A chosen ionisation energy sought among films with (11-20) faces

A crystal with an ionisation energy of 6.0 eV, within 0.1 eV, was sought among 13 films with (11-20) faces. The ionisation energy was calculated for one candidate after another with PW91 in SIESTA. The calculations were done on structures that had previously been relaxed with PBEsol. Listed below is the band gap of each candidate, taken from earlier calculations.

```
candidate          crystal structure             film  band gap (eV)
TiSiC2(11-20)                 P6_3mc            8.1 Å          0.602
ScZnInO4(11-20)                  R3m            3.4 Å          2.516
PtTeSe(11-20)                   P3m1            3.9 Å          0.179
GaIn2SbAs2(11-20)               P3m1            4.3 Å          1.477
HgCdSe2(11-20)                  P3m1            8.7 Å          1.373
AlInP2(11-20)                    R3m            8.0 Å          1.456
Si(11-20)                   P6_3/mmc  3.8 Å, H-capped          3.133
Mg3HgTe3S(11-20)                P3m1            4.5 Å          2.758
B2PN(11-20)                      R3m            8.7 Å          0.236
ZnSnSbAs(11-20)                  R3m            8.5 Å          0.295
Cd5SeS4(11-20)                   R3m            6.2 Å          1.936
VGaC2(11-20)                  P6_3mc            6.6 Å          0.504
AlInSe3(11-20)                   R3c            6.6 Å          0.741
```

Earlier results for films with (11-20) faces show that those with a larger band gap mostly have a higher ionisation energy, and this was used to guide the choice of candidates. The search was started with Cd5SeS4(11-20), which gave 5.7 eV. Too low, so the search moved to a larger band gap, choosing ScZnInO4(11-20) at 2.516 eV. It gave 5.9 eV. This agrees with the target of 6.0 eV within the tolerance, and the search was concluded with this crystal. In total, two runs were made.